Below, the biaxial strain in the (001) plane is varied for Sr3CaSe4 (Cmmm) until its minimum direct gap lies within 0.008 eV of 2.093 eV. The calculations were done in Elk with PBE. Results can be looked up for the settings -2.4, -1.6, -0.8 and 0 %, but not for any intermediate setting.

Starting at -2.4 %, we obtain 2.040 eV. The first run was made at an extreme setting, and the result was below the target. Only one side of the range is left to try. With -1.6 % the value is 2.098 eV. This meets the target within the tolerance. In total the search took two runs.